Candidates for a target elastic constant C44 among crystals that contain indium

Among 10 crystals that contain indium, a crystal with an elastic constant C44 of 25.77 GPa ± 2.00 GPa is sought. Candidates are calculated one by one with MACE-MPA-0 in MACE.

Earlier calculations give the following values of the mean nearest-neighbour distance for the candidates.

| candidate | structure | mean nearest-neighbour distance (Å) |
|---|---|---|
| Ga2In2Sb3As | R3m | 2.68 |
| AlIn2AsP2 | I-4m2 | 2.51 |
| InSb | CsCl type | 3.29 |
| GaInFe2O6 | P-3m1 | 2.02 |
| In4AuPt | R-3m | 2.80 |
| La3In | Cu3Au type | 3.59 |
| Sc2AlInN4 | P3m1 | 2.03 |
| AlIn2Sb3 | P3m1 | 2.77 |
| In5Sb2As3 | I-4m2 | 2.74 |
| NaInO | P4/mmm | 2.26 |

The selection uses a trend seen in earlier results for crystals that contain indium: a larger mean nearest-neighbour distance mostly comes with a lower elastic constant C44. Run 1: AlIn2AsP2, elastic constant C44 41.45 GPa. The result is too high. In4AuPt, with a larger mean nearest-neighbour distance of 2.80 Å, follows and gives 20.70 GPa. The straight line through the two latest results reaches the target near a mean nearest-neighbour distance of 2.73 Å. The nearest candidate left is In5Sb2As3, at 2.74 Å, which gives 27.03 GPa. With 27.03 GPa, In5Sb2As3 lies within the tolerance. The search ends after three runs.